## Finding the pressure at which TiO2 (P4_2/nmc) reaches a target density

This workflow looks for the pressure that brings the density of TiO2 (P4_2/nmc) to 4.482 g/cm³, allowing a deviation of 0.020 g/cm³, and answers the question with LAK calculations in VASP 6.6.1. Calculations are limited to a fixed set of settings, namely 0, 4, 8 and 16 GPa.

Starting at 0 GPa, the workflow obtains 4.370 g/cm³. The latest result is too low. The next setting is taken from the side indicated by the fact that pressure raises the density, so the search proceeds to 8 GPa, where the value is 4.582 g/cm³. A linear estimate based on the last two runs gives about 4.2 GPa, and the run at the nearest available setting, 4 GPa, results in 4.481 g/cm³. At 4 GPa, the value of 4.481 g/cm³ satisfies the target, so the search stops here after three runs.